The task is to find the biaxial strain in the (001) plane at which SnO2 (rutile) has a maximum zone-centre phonon frequency without LO shift of 773.5 cm⁻¹. A deviation of 1.0 cm⁻¹ is allowed. Each run uses r2SCAN in VASP 6.6.1. The calculations can be done only at -1.5, -1, -0.5 and 0 %.

The first run is at 0 %. It gives 764.6 cm⁻¹. The first run was made at an extreme setting. Its result was too low. That leaves only the settings on one side. The next choice is -1 %, which gives 782.7 cm⁻¹.

The last two runs give a linear estimate of about -0.49 %. The nearest available setting is -0.5 %. There we get 773.7 cm⁻¹. The tolerance is met. The search took three runs in total.